### The biaxial strain in the (0001) plane at which Pb4SeS3 (R-3m) reaches a chosen volume per atom

At which biaxial strain in the (0001) plane does the volume per atom of Pb4SeS3 (R-3m) come to 27.22 Å³, within 0.06 Å³? This is determined here with MACE-MPA-0 calculations carried out in MACE. Runs can be carried out only at -4.5, -3, -1.5 and 0 %, so the answer has to be found among these settings.

As a starting point, a run at 0 % yields 27.99 Å³. Stretching a crystal usually gives it more volume, as is known from physics. With the current value too high, this fixes the side on which the next setting lies, and -3 % was therefore run. Its result was 27.20 Å³. This result lies close enough to the target, so no further runs are needed. An interpolation between the calculated points suggests that the value of 27.22 Å³ itself corresponds to about -2.92 %.